We want the biaxial strain in the (0001) plane at which the in-plane stress of GaSe (R3m) reaches −3.741 GPa, within 0.300 GPa, and we find it with PBE+D3(BJ) calculations in GPAW 26.7.0. The runs are limited to -3, -1.5, +1.5 and +3 %, and nothing in between.

At −1.5 %, our first calculation gives −1.769 GPa. Right now we are too high. Here the physics helps: more stretching needs more tensile stress. That points us to −3 %, which gives −3.768 GPa.

We are within the tolerance now, so we can stop. In total it takes two runs. An interpolation between the runs gives about −2.98 % for exactly −3.741 GPa.